The aim is a minimum direct gap of 0.763 eV for GaCuTeS (R3m), with a tolerance of 0.007 eV. The required strain along [0001] under uniaxial stress is located by a series of r2SCAN+rVV10 calculations in VASP. The calculations were carried out on structures that had already been relaxed with PBEsol. The settings considered here are restricted to -2, -1, 0, +1 and +2 %.

The first run, at -2 %, yields 0.901 eV.
Since the result at the outermost setting already exceeded the target, only settings on one side were left. The calculation was then repeated with 0 %, which gave 0.846 eV.
From a straight line through the two most recent results, the target is expected at about +3.0 %. The run is made at +2 %, the nearest available setting, and gives 0.765 eV.
The result is therefore sufficiently close to the target of 0.763 eV, and no further runs were needed.